For Mg2Pt (P6_222), which biaxial strain in the (10-10) plane gives a strain normal to the plane of 1.431 % within 0.100 %? Calculations with PBEsol in VASP decide. Restriction: the setting is limited to -2, -1, +1 and +2 %.

Starting at +2 %: −1.382 %. It is known that a crystal that is stretched in a plane usually gets thinner across it. With the value too low, the search moves to −1 %, which gives 0.714 %. By a straight line through the last two points, the target lies at about −2.0 %. Next run at −2 %, the nearest possible setting, gives 1.463 %. This is within the tolerance, and the search ends.